We look for the biaxial strain in the (0001) plane that brings the band gap of Mo2Se3S (P3m1) to 0.623 eV, within 0.050 eV, using LDA calculations in Elk 10.4.9. Relaxation of the structures was done first, with r2SCAN+D3(BJ). The accessible settings are limited to -3, -1.5, 0, +1.5 and +3 %.

The first run, at 0 %, gives 0.728 eV. The value is above the target, but one run cannot show the direction. At +1.5 % the result is 0.486 eV. Result: no setting qualifies. The neighbours 0 % and +1.5 % bracket 0.623 eV without reaching the tolerance. 0 % is nearer, with 0.728 eV. On a straight line between them, 0.623 eV is reached at about +0.7 %.